# Finding the biaxial strain in the (0001) plane at which AlAg (WC type) reaches a set mean nearest-neighbour distance

This search finds the biaxial strain in the (0001) plane that gives AlAg (WC type) a mean nearest-neighbour distance of 2.8061 Å, within 0.0010 Å. Each run is a TPSS calculation in VASP. The accessible settings are limited to -2, -1, 0, +1 and +2 %.

Run one, at 0 %: 2.7904 Å.

Below the target, and with one run the way to go is unclear. The run at -2 % gives 2.8067 Å.

This matches the target within the tolerance. The search ends here, after two runs.

Interpolating between the runs places exactly 2.8061 Å at about -1.93 %.